The question here is at which share of P replaced by As the volume per atom of InP (zinc blende) reaches 26.6 Å³, within 0.1 Å³. I answer it with calculations using PBEsol in GPAW. For reference, the settings that can be run are 0, 25, 50, 75 and 100 %. Values in between cannot be computed directly.

The run at 0 % comes out at 25.3 Å³. The value from the first run, taken at an end of the range, was too low. The settings left to try all lie on the same side of it. Of these, 50 % is next, with a result of 26.6 Å³. That is close enough to the target of 26.6 Å³, and the search stops after two runs.